This section determines which pressure brings the lattice parameter c of LaScTiBiO6 (Pm) to 7.6612 Å within 0.0030 Å, using PBEsol in VASP 6.6.1. Calculations are available only at 0, 2, 4 and 6 GPa.

The search starts at 0 GPa, where the result is 7.7104 Å. It is known that pressure usually shortens the lattice parameters. Given a result that is too high, the search continued with 2 GPa, which gave 7.6846 Å.

A linear estimate from the last two runs places the target near 3.8 GPa. The closest setting that can be used is 4 GPa, and it yields 7.6627 Å. The search ends at 4 GPa with a value of 7.6627 Å, which lies within the tolerance.